We seek, among 8 crystals with the Heusler structure, a crystal with a maximum zone-centre phonon frequency without LO shift of 302 cm⁻¹ to within 5 cm⁻¹. Each candidate is calculated in turn with PBEsol, using VASP. What is known in advance is the mean atomic mass of each candidate, set out below.

```
candidate	mean atomic mass (u)
Sc2AgAu	98.69
CuAu2Sn	144.05
Ti2PtMo	96.69
LiInAg2	84.38
TiNi2Pt	90.08
LiAl2Pd	41.83
LiPdSn2	87.69
Ta2RuRe	162.29
```

Earlier results for crystals with the Heusler structure show that those with a higher mean atomic mass mostly have a lower maximum zone-centre phonon frequency without LO shift. This guides the choice among the candidates.

Taking LiAl2Pd as the first candidate, we obtain a maximum zone-centre phonon frequency without LO shift of 434 cm⁻¹. Since the result exceeds the target, we turn to a higher mean atomic mass and take Ti2PtMo, with 96.69 u, which gives 268 cm⁻¹. Taking the last two results as lying on a straight line, one expects the target near a mean atomic mass of 85.45 u. We therefore calculate LiInAg2, whose mean atomic mass of 84.38 u is the closest left, and obtain 305 cm⁻¹. This is the crystal that was sought, and the search ends here.